Here is a search problem. For GaBP2 (R3m), at which biaxial strain in the (0001) plane does the minimum direct gap come to 2.536 eV within 0.020 eV? The runs use PBE0@PBE in GPAW 26.7.0. All crystal structures were first relaxed with PBE+D3(BJ), and the calculations were then done on those structures. For this exercise, a calculation can be done at 0, +1, +2 and +3 %, but not in between or beyond these values.

At 0 %, the first calculation gives 2.749 eV. We began at one end of the range and got a value above the target. The search can only continue in one direction now. Trying +1 % gives 2.649 eV. A straight line through the last two runs reaches the target at about +2.1 %. The nearest available setting is +2 %, and it gives 2.546 eV. This is within the tolerance, so the search ends here.